The aim is the pressure at which KLuS2 (R-3m) has a maximum zone-centre phonon frequency without LO shift of 275.0 cm⁻¹, within 0.6 cm⁻¹. Runs with MACE-MPA-0 in MACE are used to find it. Runs are available only at 0, 0.5, 1 and 2 GPa.

Starting at 0 GPa gives a value of 271.8 cm⁻¹. Run one, at the end of the available range, fell short of the target. This left settings on a single side only. The next choice was 1 GPa, with a result of 277.4 cm⁻¹. A linear estimate from the last two results puts the target near 0.57 GPa. The closest setting is 0.5 GPa, which gives 274.6 cm⁻¹. The target of 275.0 cm⁻¹ is met within the tolerance, and the search is complete.